**Which of the films that contain magnesium has the wanted ionisation energy**

The search covers 8 films that contain magnesium, looking for an ionisation energy of 4.56 eV give or take 0.05 eV. Each candidate is calculated in turn, with PBE in VASP 6.6.1. Each candidate has a known band gap from earlier calculations. They are as follows.

```
candidate,crystal structure,film,band gap (eV)
MgZnCdTe3(11-20),P3m1,9.1 Å,1.77
Mg3Te2Se(10-10),P6_3mc,3.9 Å,2.64
MgAlInO4(11-20),R3m,6.6 Å,1.79
Mg2ZnHgTe4(11-20),R3m,11.4 Å,1.36
Mg5ZnO6(100),C2/m,4.5 Å,0.52
Mg3TeSeS(11-20),P3m1,8.6 Å,2.31
MgZnSe2(11-20),R3m,12.4 Å,2.04
MgCd4TeS4(100),I-4m2,6.4 Å,1.08
```

In earlier results for films that contain magnesium, the ionisation energy was mostly higher where the band gap was larger. This rule, limited to films that contain magnesium, informs the selection.

1. The search starts with MgAlInO4(11-20), whose ionisation energy comes out at 5.84 eV.
2. That is too high, so next comes a crystal with a smaller band gap: Mg5ZnO6(100), at 0.52 eV. It gives 3.91 eV.
3. Joining the last two points with a straight line gives a band gap near 0.95 eV. MgCd4TeS4(100), with 1.08 eV, is nearest among the rest and gives 5.12 eV.

The search stops here without a result. The target was 4.56 eV. Going by the rule and the values gathered, the band gap should lie between 0.52 eV and 1.08 eV, yet no candidate still to be tried falls within those bounds. MgCd4TeS4(100) came closest, at 5.12 eV.